Finding the strain along [1-100] under uniaxial stress that gives C (P6_3/mmc) a chosen mean nearest-neighbour distance

We seek the strain along [1-100] under uniaxial stress at which C (P6_3/mmc) has a mean nearest-neighbour distance of 1.415 Å, to within 0.002 Å, and we use r2SCAN+rVV10 in VASP to find it. Our calculations admit no settings other than -0.75, 0, +0.75 and +1.5 %.

The search opens with a run at 0 %. It yields 1.419 Å. So far the value is too high. Given that stretching a crystal usually moves its atoms apart, the search turns to -0.75 %, where the calculation yields 1.410 Å. Both -0.75 % and 0 %, two adjacent settings, miss the tolerance, although their results enclose the target 1.415 Å. The best available choice is 0 %, with 1.419 Å. Linear interpolation between the two results gives about -0.33 % as the point where the target lies.